The question is which of 13 crystals that contain niobium has a mean nearest-neighbour distance of 2.754 Å, within 0.030 Å. The mean nearest-neighbour distance is calculated one candidate at a time with HSE06 in the unnamed code. Below, the candidates are listed with their known mean atomic mass.

| candidate | structure | mean atomic mass (u) |
|---|---|---|
| Nb5Se4 | I4/m | 87 |
| ZrNbV4 | Cm | 65 |
| TiNb2CN2 | I4/mmm | 46 |
| LiNbO2 | P6_3/mmc | 33 |
| Ta2NbCN2 | Pm | 82 |
| NbO2 | fluorite | 42 |
| KSrNb2O6 | P4/mmm | 41 |
| NbO2 | Pbca | 42 |
| TiNbSi2Ge2 | F222 | 57 |
| TaNb | Cmmm | 137 |
| Nb2Ru | I4/mmm | 96 |
| Ta3NbB4 | Pm-3m | 85 |
| TaNbN | P4/nmm | 96 |

Within crystals that contain niobium, the mean atomic masses and mean nearest-neighbour distances from earlier results mostly rise together. A higher mean atomic mass thus points to a larger mean nearest-neighbour distance. This guides which candidate is tried next. The calculation for Ta3NbB4 comes first. It yields 2.290 Å. This is too low. A crystal with a higher mean atomic mass is next: TaNb, with 137 u. It gives 2.846 Å. The value is above the target. The next candidate needs a lower mean atomic mass. Nb2Ru has 96 u and gives 2.750 Å. This is the crystal that was looked for. No further candidates need to be checked.